# Effective hole mass among crystals of three elements

Which of these 12 crystals of three elements has an effective hole mass of 0.67 mₑ, within 0.02 mₑ? Each candidate is calculated in turn, with optB88-vdW in VASP. A relaxation with PBEsol preceded these calculations. From earlier calculations, the band gap is known for every candidate. It is listed below.

```
candidate	band gap (eV)
Al5As3P2 (R3m)	1.39
ScH2F (P4/mmm)	2.21
Cd6Te5Se (P3m1)	0.35
ScAlN2 (Pna2_1)	2.58
SiCO4 (C222_1)	6.47
Al5In3P8 (Cm)	1.56
MgCdSe2 (P3m1)	1.33
TaCu3S4 (P-43m)	1.93
NaNbS2 (P6_3/mmc)	0.64
SrCa3O4 (C2/m)	3.55
B4PN3 (Cm)	1.46
NbBiO4 (Cmmm)	1.41
```

For crystals of three elements, a larger band gap mostly goes with a larger effective hole mass. We use this to pick the next candidate.

Al5As3P2 is calculated first. It gives 0.32 mₑ. The value falls short. The choice moves to a larger band gap: ScAlN2, at 2.58 eV. It gives 0.87 mₑ. A straight line through the last two results puts the target at a band gap of about 2.15 eV. Of the candidates left, ScH2F comes nearest, at 2.21 eV. It gives 0.67 mₑ. The result is within the tolerance. The search ends with this crystal.